## Finding a chosen elastic constant C11 among crystals that contain germanium

Here we look for a crystal among 9 crystals that contain germanium with an elastic constant C11 of 254.1 GPa, within 9.0 GPa, calculating the elastic constant C11 with MACE-MPA-0 in MACE candidate by candidate. Earlier calculations already give the formation energy for every candidate, as listed here.

<table>
<tr><th>candidate</th><th>structure</th><th>formation energy (eV/atom)</th></tr>
<tr><td>TiRu2Ge</td><td>P4/mmm</td><td>-0.56</td></tr>
<tr><td>HfNbGe2O8</td><td>P422</td><td>-2.45</td></tr>
<tr><td>VWGe4</td><td>P4/mmm</td><td>-0.04</td></tr>
<tr><td>GePbO4</td><td>I4_1md</td><td>-1.30</td></tr>
<tr><td>Ti3MoGe4</td><td>R3</td><td>-0.44</td></tr>
<tr><td>LiLaAu4Ge4</td><td>P4mm</td><td>-0.36</td></tr>
<tr><td>Ge7Sn2C3</td><td>P3m1</td><td>0.50</td></tr>
<tr><td>MnFe2PtGe2</td><td>P3m1</td><td>-0.16</td></tr>
<tr><td>MnCoIrGe</td><td>F-43m</td><td>-0.24</td></tr>
</table>

For crystals that contain germanium, earlier results point to a simple pattern: the formation energy and the elastic constant C11 tend to move in opposite directions. A higher formation energy mostly means a lower elastic constant C11, and the choice follows from that. The first candidate is HfNbGe2O8, and its elastic constant C11 comes out as 314.4 GPa. That is too high, so the next candidate has a higher formation energy: GePbO4, with -1.30 eV/atom. It gives 261.9 GPa. That matches 254.1 GPa within the tolerance, so this crystal is the one sought, found after two runs.